Which of 11 sheets that contain nitrogen had an electron affinity of 3.690 eV, within 0.090 eV? The electron affinity was calculated for one candidate at a time with PBE+D3(BJ) in GPAW 26.7.0.

The band gap of the candidates had been calculated before, and the values appear in the table below.

```
candidate                  form  band gap (eV)
HfNCl              single layer            2.2
HfBrN              single layer            2.1
TiBrN              single layer            0.6
ZrBrN       parallel, Br over N            1.6
ZrHfN2Cl2          single layer            2.1
GaN                single layer            1.9
ZrHf3N4Cl4         single layer            2.2
BiAsN2F2           single layer            2.3
B4PN3                  2 layers            2.8
In2NCl                 2 layers            1.0
ZrSnN2Cl2          single layer            1.4
```

For sheets that contain nitrogen, earlier results suggested that a larger band gap usually meant a smaller electron affinity, so the search followed that lead. B4PN3 was calculated first. Its electron affinity came to 3.189 eV. Too low, and the search moved to a smaller band gap, choosing HfNCl (2.2 eV), which gave 3.987 eV. Fitting a straight line to the two latest results gave a band gap of about 2.4 eV. The nearest remaining candidate, BiAsN2F2 with 2.3 eV, yielded 3.697 eV. This was the crystal in question, since its value lay within the tolerance of the target.